## Setting the strain along [001] under uniaxial stress to match a wanted uniaxial stress for Al6AsP5 (Cm)

This search looks for the strain along [001] under uniaxial stress that brings the uniaxial stress of Al6AsP5 (Cm) to -1.357 GPa within 0.300 GPa, using VASP 6.6.1 with r2SCAN. Calculations are possible at -2, -1, +1 and +2 %, and at no other settings.

We start at +1 % and get 1.325 GPa. So far the value is too high, and more stretching needs more tensile stress. That points to -2 % as the next setting, and it gives -2.697 GPa. A linear estimate from the last two runs suggests -1.0 %. The nearest setting on offer is -1 %, and it gives -1.357 GPa. This is within the tolerance of the target, so the search stops here.